Among 12 crystals that contain tungsten, the one with a maximum zone-centre phonon frequency without LO shift of 355.71 cm⁻¹, within 20.00 cm⁻¹, is sought. The maximum zone-centre phonon frequency without LO shift is calculated for one candidate at a time, with PBEsol in the unnamed code. The table below gives the known mean atomic mass of every candidate.

\begin{tabular}{lr}
\hline
candidate & mean atomic mass (u) \\
\hline
WMo2N3 (C2/m) & 69.63 \\
W3Ge4 (I4/mmm) & 120.29 \\
TaW2CN2 (P-6m2) & 98.11 \\
Ta4WMo5 (P4/mmm) & 138.74 \\
NiWO4 (P2/c) & 51.09 \\
Ta2WN3 (P-6m2) & 97.96 \\
AgPtW2 (Pmm2) & 167.66 \\
TaW2Mo (P4mm) & 161.15 \\
HfAlWC (P-6m2) & 100.33 \\
AlRh2W (P4/mmm) & 104.16 \\
NiW (R-3m) & 121.27 \\
NbAl10W (P312) & 45.55 \\
\hline
\end{tabular}

Earlier results are available for crystals that contain tungsten. They show that those with a higher mean atomic mass mostly have a lower maximum zone-centre phonon frequency without LO shift, and the candidates are chosen accordingly.

The search begins with Ta2WN3. It gives 586.75 cm⁻¹. The result is too high. A higher mean atomic mass is therefore sought. Ta4WMo5 is chosen (138.74 u), and it gives 257.58 cm⁻¹. The target is placed at a mean atomic mass of about 126.58 u by a straight line. The nearest candidate left is NiW, with 121.27 u. It gives 231.81 cm⁻¹. The rule of thumb fails for NiW. Its result lies further from the target. The mean atomic mass alone is not enough. The search proceeds. A result that is too low calls for a lower mean atomic mass. The candidate HfAlWC has 100.33 u. It yields 672.53 cm⁻¹. A linear estimate points to a mean atomic mass of about 115.38 u. Among the remaining crystals, W3Ge4 is closest (120.29 u). For it, 265.26 cm⁻¹ is found. The last two results are joined by a straight line. It meets the target near a mean atomic mass of 115.86 u. So AlRh2W is taken, at 104.16 u, and gives 345.22 cm⁻¹. With this crystal, the search is complete after six runs.